**Target effective hole mass among crystals that contain silicon**

The aim is to find, among 10 crystals that contain silicon, one with an effective hole mass of 0.67 mₑ (tolerance 0.08 mₑ). Candidates are calculated one by one using LDA in SIESTA. Structures were taken as relaxed with PBEsol prior to the calculations reported here.

The table below lists the minimum direct gap of each candidate, taken from earlier calculations.

```
candidate   structure  minimum direct gap (eV)
SiP2O7         P6_3/m                     6.05
Si3Ge3N8           Pm                     3.47
SnSiO4          I-4m2                     2.53
Si9Ge              Cm                     0.85
Si3Ge2            R3m                     0.83
SiGeO4         P2_1/c                     2.79
Hf2TiSiO8        Cmm2                     2.02
Si2GeSnO8        Cmm2                     2.19
TiSi3C4         P-4m2                     1.30
TiSi2Ge3N8         Pm                     2.18
```

The choice was guided by earlier results for crystals that contain silicon: where the minimum direct gap is larger, the effective hole mass is mostly larger as well.

A first calculation for Hf2TiSiO8 returns 2.21 mₑ.

As the result exceeds the target, the next candidate has a smaller minimum direct gap. Si9Ge (0.85 eV) yields 0.20 mₑ.

Draw a straight line through the last two results. It reaches the target near a minimum direct gap of 1.12 eV. The closest remaining candidate is TiSi3C4 (1.30 eV), and it gives 0.68 mₑ.

The search ends with this crystal, whose result is within the tolerance.